The thickness of a film with (100) faces required for the density of states near the Fermi level of Ti2N (rutile) to reach 1.184 states/eV per atom, within a tolerance of 0.030 states/eV per atom, is located by a series of PBE runs in Quantum ESPRESSO 7.5. Runs could be performed at 5, 7.4, 9.9 and 12.4 Å only.

At 12.4 Å, a value of 0.898 states/eV per atom is obtained. The value from the first run at an extreme setting was found to be too low, which left settings on one side only. 9.9 Å was taken next and gave 1.065 states/eV per atom. The direction is confirmed but the distance is too short, so the next run is placed at 7.4 Å. It results in 1.203 states/eV per atom. The result falls within the tolerance, and the search was terminated at this point.

The following table gives all runs described above, in the sequence in which they were carried out.

```
thickness (Å)  DOS within 0.2 eV of the Fermi level (states/eV per atom)
12.4                                                               0.898
9.9                                                                1.065
7.4                                                                1.203
```